### Finding the share of Si replaced by Ge that gives RuSi (P2_13) a chosen band gap

We searched for the share of Si replaced by Ge that gave RuSi (P2_13) a band gap of 1.253 eV, within 0.001 eV. The calculations used PBE0 in the unnamed code. A prior relaxation with HSE06 supplied the crystal structures. The answer had to come from runs at 0, 25, 50, 87.5 and 100 %. Those were the only settings allowed.

First we tried 0 %. That gave 1.403 eV.
The first run had used the setting at one end of the range. Its result was too high. Only settings on one side were left. The next was 50 %. It gave 1.266 eV.
The last step went the right way but not far enough. The next run was at 87.5 %. It gave 1.256 eV.
The linear estimate from the last two runs was about 99 %. The nearest setting we could use was 100 %. There the value was 1.253 eV.
The result was close enough to the target of 1.253 eV. The search ended after four runs.